# Crystals of four elements screened for a target effective electron mass

The task is to find a crystal among 10 crystals of four elements whose effective electron mass is 0.51 mₑ. A deviation of 0.02 mₑ is allowed. We calculate one candidate after another with PBE in VASP. For each candidate, the minimum direct gap is already known from previous calculations. The table collects them.

| candidate | minimum direct gap (eV) |
|---|---|
| ZrHfGe2O8 (Pmmm) | 0.947 |
| Sc3CuTe2S3 (P-62m) | 1.230 |
| Si2GeCO8 (P3) | 4.111 |
| Mg4GeSnO8 (P3m1) | 2.558 |
| K3TaNb2O9 (P4mm) | 2.340 |
| Mg2Cd2TeS3 (P3m1) | 0.350 |
| SrBPF10 (P-62m) | 7.255 |
| Sr2ZrHfO6 (Fm-3m) | 3.497 |
| NaBiSeS (R3m) | 1.478 |
| Mg3PbTe2Se2 (Pm) | 1.815 |

Earlier data on crystals of four elements help here. In these, the effective electron mass is mostly larger where the minimum direct gap is larger. This tells us which candidate to try. NaBiSeS is calculated first. Its effective electron mass is 0.20 mₑ. We are below the target. Next is Sr2ZrHfO6, with a larger minimum direct gap of 3.497 eV. Its result is 0.50 mₑ. This is the crystal we were looking for. The search stops here.